For ZrTiPb2O6 (Pmm2), the question was at which biaxial strain in the (010) plane its volume per atom would equal 14.545 Å³, to within 0.030 Å³. Runs with PBE in VASP were made to answer it. Runs were possible at -1, 0, +1 and +2 % and at no intermediate or further settings.

Starting at 0 %, the first result was 14.341 Å³.
The result up to this point had been too low. As stretching a crystal usually gives it more volume, +1 % lay on the side that should correct this, and it gave 14.529 Å³.
This met the target within the tolerance, which concluded the search.